The aim is to find the strain along [001] under uniaxial stress at which the maximum zone-centre phonon frequency without LO shift of C (diamond) reaches 1308.36 cm⁻¹, within 2.00 cm⁻¹. This is determined by calculations with PBE in Quantum ESPRESSO. Runs can be performed at -3, -2, -1 and 0 %, and at no other setting.

At 0 %, the first run yields 1294.04 cm⁻¹. The first run used the extreme setting at one end of the available range, and its value was already too low. Only settings on one side of it could therefore raise the value, and the next run used -1 %, which gave 1309.28 cm⁻¹. The result agrees with the target of 1308.36 cm⁻¹ within the tolerance, so no further runs were made.